We seek the biaxial strain in the (11-20) plane at which AlInCdO4 (R3m) has a volume per atom of 12.421 Å³, to within 0.020 Å³. The answer comes from MACE-MPA-0+D3(BJ) calculations run in MACE. Calculations are available only at -1.6, -0.8, 0, +0.8 and +1.6 %.

The search begins at -1.6 %, which yields 12.265 Å³.
So far the value is too low. The relevant fact is that stretching a crystal usually gives it more volume. Accordingly, 0 % is tried next. Its result is 12.434 Å³.
This result is within the tolerance. No further run is needed.